Choice of the pressure for a prescribed change in volume per atom of PbAs2O6 (P-31m)

At which pressure does PbAs2O6 (P-31m) attain a change in volume per atom of -1.943 % (tolerance 0.300 %)? This is addressed with PBEsol calculations performed in VASP 6.6.1. Calculations are available only at the following settings: 2.5, 5, 7.5 and 10 GPa.

At 5 GPa, the initial calculation yields -3.846 %. This is below the target. A second run at 10 GPa establishes the direction and gives -7.019 %. A linear fit to the two most recent results places the target near 2.0 GPa. At 2.5 GPa, the nearest setting available, the result is -2.016 %. As this is within tolerance of the target value, no further runs are needed.